**Crystals that contain oxygen: selection by effective electron mass**

Task: find which of 9 crystals that contain oxygen has an effective electron mass of 0.16 mₑ, within 0.02 mₑ. The effective electron mass is calculated for one candidate at a time with LDA in FLEUR. Prior to these calculations, all structures had been relaxed with PBEsol. Starting point: minimum direct gap per candidate, from earlier calculations.

| candidate | minimum direct gap (eV) |
|---|---|
| SiO2 (I4_1/amd) | 6.8 |
| HfTiO4 (I4_1md) | 2.5 |
| LuYO3 (P3m1) | 4.3 |
| Ba2AlSbO6 (Fm-3m) | 1.5 |
| HfO2 (fluorite) | 3.6 |
| CuScO2 (R-3m) | 2.2 |
| TaAgO3 (cubic perovskite) | 2.1 |
| BaSnO3 (cubic perovskite) | 1.1 |
| SrO (rock salt) | 3.2 |

Earlier results for crystals that contain oxygen show that those with a larger minimum direct gap mostly have a larger effective electron mass. This guides the choice of candidates.

First candidate: SrO. Calculated effective electron mass: 0.50 mₑ. This is too high, so a crystal with a smaller minimum direct gap is next: Ba2AlSbO6, with 1.5 eV. It gives 0.25 mₑ. Too high. Moving to a smaller minimum direct gap, BaSnO3 (1.1 eV) is calculated and yields 0.15 mₑ. This crystal meets the target, and no further candidates need to be checked.